The task was to find which of 11 crystals of space group Pmm2 has a formation energy of -0.288 eV/atom, within 0.070 eV/atom. The formation energy was calculated for one candidate at a time with PBEsol in VASP. From earlier calculations, the volume per atom was available for every candidate:

| candidate | volume per atom (Å³) |
|---|---|
| MnFeCoPt | 11.98 |
| BC2N | 5.84 |
| YSc3Al2N6 | 10.89 |
| CuAg5Bi2 | 19.25 |
| Ti2CuPd | 14.44 |
| GaIn3As2N2 | 19.87 |
| Al2CuAg | 14.76 |
| Hf3NbO8 | 10.68 |
| HfW3C2N2 | 10.60 |
| ZrAg5Sn2 | 18.83 |
| TiFeSb2O6 | 13.01 |

Earlier results for crystals of space group Pmm2 showed that those with a larger volume per atom mostly had a higher formation energy. This trend was used to choose the next candidate. The search started with YSc3Al2N6, which gave -1.657 eV/atom. Since the value fell short of the target, Al2CuAg was chosen for its larger volume per atom of 14.76 Å³. The result was -0.080 eV/atom. A linear estimate from the last two results placed the target near a volume per atom of 14.25 Å³. The closest remaining candidate, Ti2CuPd at 14.44 Å³, returned -0.316 eV/atom. This crystal matched the requirement, and the search ended after three runs.